Among 11 crystals that contain tin, we want one whose minimum direct gap comes to 6.79 eV, within 0.20 eV. The calculations use DD-RSH-CAM in VASP 6.6.1, one candidate at a time. Before these calculations, the crystal structures had been relaxed with a different method, HSE06.

The table below lists the mean atomic mass of each candidate, which we already know.

```
candidate	mean atomic mass (u)
Li8ZrSnO8 (Amm2)	21.86
SnO2 (I-42d)	50.24
TiSnO4 (I-4m2)	38.43
Cd4SiSnO8 (P2/m)	51.74
ZrSnPb2O6 (Pmm2)	72.03
Ca2SnO4 (I4/mmm)	37.55
Sr2SnO4 (I4/mmm)	51.14
SnPb3O4 (I4mm)	100.54
BaSnO3 (R-3)	60.81
Si5SnN8 (Pm)	26.51
Li8GeSnO8 (Amm2)	20.83
```

We can use a trend seen in earlier results for crystals that contain tin. Those with a higher mean atomic mass mostly have a smaller minimum direct gap, which tells us where to look. First we calculate ZrSnPb2O6 and get a minimum direct gap of 4.61 eV. The value is below the target. We move to a lower mean atomic mass and pick Ca2SnO4, with 37.55 u, which gives 6.37 eV. The linear estimate from the last two results is a mean atomic mass of about 29.32 u. Among those left, Si5SnN8 is nearest at 26.51 u, and its result is 5.69 eV. Si5SnN8 moved us away from the target, which the rule of thumb did not predict. This shows that the mean atomic mass is only part of the story. We continue the search. Since the result is too low, the next candidate should have a lower mean atomic mass. We take Li8GeSnO8 (20.83 u) and get 7.23 eV. With a straight line through the last two results, the target should be at a mean atomic mass of about 22.45 u. Nearest to that among the rest is Li8ZrSnO8, at 21.86 u, which gives 6.96 eV. This crystal matches the target of 6.79 eV, so we are done after five runs.